Calculations with PET-MAD-S 1.6, run in UPET 0.3.1, are used to locate the pressure at which the mean nearest-neighbour distance of SrYGaO4 (I4mm) comes to 2.0456 Å, with a tolerance of 0.0030 Å. Calculations are available at 0, 4, 8, 12 and 16 GPa and at no other settings.

A first calculation is made at 0 GPa and returns 2.0610 Å. It is known that pressure usually brings the atoms closer together. Given a value that is too high, the search turns to 8 GPa, where the result is 2.0324 Å.

Fitting a straight line to the last two runs gives an estimate of about 4.3 GPa for the target. With 4 GPa as the nearest available setting, the result is 2.0460 Å. Since this falls within the tolerance, the search is complete.